Goal: find the pressure at which the band gap of ZrAl2PbO6 (P4/mmm) reaches 2.12 eV, within 0.01 eV. We run r2SCAN calculations in VASP 6.6.1. The structures come from an earlier relaxation with PBEsol, a different method from the one used here. The setup allows runs at 0, 4, 8, 12 and 16 GPa and at no other settings.

We start at 4 GPa and get 2.22 eV. Above target, direction unknown. Second run at 8 GPa: 2.19 eV. We fit a straight line to the last two runs, which hits the target near 17.3 GPa. The run at 16 GPa, closest to that, gives 2.12 eV. This meets the target of 2.12 eV, so no further runs are needed.